Finding the share of In replaced by Al that sets the lattice parameter c of GaInO3 (P6_3/mmc)

Here the share of In replaced by Al is varied until the lattice parameter c of GaInO3 (P6_3/mmc) lies within 0.0100 Å of 12.0432 Å. Every run uses PBE and the program VASP. We are restricted to the settings 0, 25, 50, 75 and 100 %, since runs are possible at these and at no others.

The first run, at 100 %, gives 11.9210 Å.

With the first run made at a limit of the range and its value too low, settings on only one side are left for consideration. 75 % is selected next. The result is 12.0411 Å.

The value is now close enough to 12.0432 Å, and no further runs are needed.